We want to know at which biaxial strain in the (0001) plane the volume per atom of Mo2Se3S (P-6m2) comes to 18.79 Å³, allowing a deviation of 0.02 Å³. Calculations with PBE+D3(BJ) in VASP 6.6.1 give the answer. The runs can only be made at the following settings: -1.5, -1, -0.5 and 0 %.

The search begins with a run at 0 %, which gives 19.09 Å³. At this point the value is too high. It is known that stretching a crystal usually gives it more volume, so the search moves to -1 %. The result there is 18.78 Å³. This meets the tolerance, and the search finishes. An interpolation between the runs places the exact value of 18.79 Å³ near -0.968 %.